At what biaxial strain in the (010) plane does the density of Pd2TeSe3 (P2_1) come to 7.833 g/cm³, within 0.007 g/cm³? Calculations with PBEsol in SIESTA answer this. Values exist only at -2.25, -1.5, -0.75 and 0 %, with no intermediate settings.

At 0 % the result is 7.735 g/cm³. It is known that stretching a crystal usually lowers its density. As the value obtained so far is too low, −0.75 % is chosen next and yields 7.783 g/cm³.

By a straight line through the two latest runs, the target lies at about −1.53 %, so −1.5 % is next, giving 7.829 g/cm³. As this lies within the tolerance, no further runs are needed. The search took three runs.